**The pressure at which GaCuSe2 (I-42d) reaches a set lattice parameter c**

At which pressure does the lattice parameter c of GaCuSe2 (I-42d) come to 11.06 Å, within 0.01 Å? The search answers this with PET-OMat-S calculations in UPET. Calculations are available only at 0, 1, 2, 3 and 4 GPa.

At 0 GPa, the first run gives 11.23 Å. A result that is too high calls for a change of setting. The change is chosen because pressure usually shortens the lattice parameters. 2 GPa is taken next. It yields 11.11 Å. By a straight line through the last two results, the target lies at about 2.8 GPa. Of the available settings, 3 GPa is nearest. It yields 11.06 Å. The target of 11.06 Å is reached within the tolerance. The search ends after three runs.